### Target band gap for InSe (P-6m2): scan of biaxial strain in the (0001) plane

The band gap of InSe (P-6m2) is to reach 0.73 eV within 0.02 eV. The biaxial strain in the (0001) plane needed is found by calculations with PBE+D3(BJ) in VASP 6.6.1. Calculations can be run at -2.4, -1.6, -0.8 and 0 % and at no other settings.

Starting at 0 %, the result is 0.28 eV. The first run used the extreme setting, and its value was too low, so only settings on one side remain. Next is -0.8 %, giving 0.43 eV. A straight line through the last two results points to about -2.40 %. The nearest setting, -2.4 %, gives 0.72 eV. That matches 0.73 eV within tolerance, and the search stops here, after three runs.